For ZnTe (zinc blende), I need the shear strain between [001] and [110] that brings the minimum direct gap to 1.800 eV, within 0.008 eV. The runs use r2SCAN in VASP. My choice is limited to 0, +1.5, +3 and +4.5 %.

Starting point +4.5 %. Result: 1.629 eV. Since the first run sat at an extreme setting and gave too low a value, only one direction is left to search. The next run used +3 %. It gave 1.690 eV.

A linear estimate gives about +0.3 %. I take 0 %, the nearest setting, and get 1.798 eV. This is within tolerance: 1.798 eV at 0 %, after three runs.

The table lists every run so far, in the order of execution.

```
strain (%)  minimum direct gap (eV)
4.5                           1.629
3                             1.690
0                             1.798
```